Search over biaxial strain in the (11-20) plane for Nb2InC (P6_3/mmc). Goal: density = 8.032 g/cm³ within 0.010 g/cm³. Runs: r2SCAN, VASP 6.6.1. Runs are available only at -0.75, 0, +0.75 and +1.5 %.

Run 1, at 0 %: 8.197 g/cm³. The result is too high, and stretching a crystal usually lowers its density. That points to +0.75 %, which was run next and gives 8.114 g/cm³. Estimate by straight line: +1.49 %. Next run at +1.5 %: 8.031 g/cm³. That meets the tolerance. No further runs needed.